Which of the films that contain niobium has the wanted surface energy?

Using PBE in VASP 6.6.1, we calculate the surface energy of 12 films that contain niobium one at a time until one comes to 0.924 J/m², within 0.090 J/m². From earlier calculations, the mean nearest-neighbour distance of each candidate is already known, and the table below lists these values.

```
candidate      crystal structure    film  mean nearest-neighbour distance (Å)
Ti2NbN3(001)                Immm   9.2 Å                                 2.08
TiNbRu2(110)              P4/mmm   8.7 Å                                 2.63
Ta2Nb3N5(100)                 C2  15.5 Å                                 2.17
Ti4NbN5(100)                I4/m  13.5 Å                                 2.05
NbP(110)                  I4_1md   4.7 Å                                 2.50
LuNbO4(001)                 P2/c   5.2 Å                                 1.92
HfNbC2(010)                 Pmmn   4.6 Å                                 2.19
NbO2(110)                 I4_1/a   6.9 Å                                 1.94
NbNO(110)                 I4_1md   7.0 Å                                 1.88
Nb2WCN2(010)                Amm2  13.3 Å                                 2.18
NbN(110)                  I4_1md   6.2 Å                                 2.13
Ta2NbCN2(010)               Amm2  13.8 Å                                 2.07
```

Earlier results for films that contain niobium show that those with a larger mean nearest-neighbour distance mostly have a higher surface energy, and we use this to guide the choice. For the first candidate, LuNbO4(001), the calculation gives 0.767 J/m². The result is below the target, so we pick a crystal with a larger mean nearest-neighbour distance. NbO2(110), at 1.94 Å, gives 0.786 J/m². Since this falls short, the next candidate should have a larger mean nearest-neighbour distance. We take Ti4NbN5(100), with 2.05 Å, and get 1.685 J/m². After three runs, the search stops without finding the crystal. The rule behind the search places its mean nearest-neighbour distance between 1.94 Å and 2.05 Å, and no candidate left untried has a value there. The nearest we came was NbO2(110), with 0.786 J/m².